Among 13 crystals that contain indium, which one has a mean nearest-neighbour distance of 2.432 Å, within 0.030 Å? Calculations with PET-OMat-S in UPET check one candidate at a time. For every candidate, the mean atomic mass is already available:

| candidate | mean atomic mass (u) |
|---|---|
| Sc2InN3 (P2_1/m) | 41.1 |
| InBP2 (P-4m2) | 46.9 |
| AlIn5P6 (P3m1) | 65.6 |
| In4BiSb2P (Pmm2) | 117.8 |
| In4Cu (C2/m) | 104.6 |
| In4Ni3Pt (R3) | 103.8 |
| In5Ni3Sn3Sb (Amm2) | 102.3 |
| Zn2GaInO5 (P6_3/mmc) | 43.9 |
| AlGa2In3As6 (P31m) | 80.0 |
| Sc2GaInN4 (Pmmm) | 41.3 |
| In4SbP3 (P3m1) | 84.2 |
| AlIn4P4N (R3m) | 62.4 |
| Sc3Al3In2N8 (Pm) | 34.8 |

The rule for crystals that contain indium is simple. A higher mean atomic mass mostly comes with a larger mean nearest-neighbour distance. So mean atomic mass guides the search.

Sc2GaInN4 is calculated first. Its mean nearest-neighbour distance is 2.212 Å. The result is below the target. We pick a crystal with a higher mean atomic mass. This is AlIn4P4N, at 62.4 u. It gives 2.423 Å. The result meets 2.432 Å. This is the crystal we sought, found after two runs.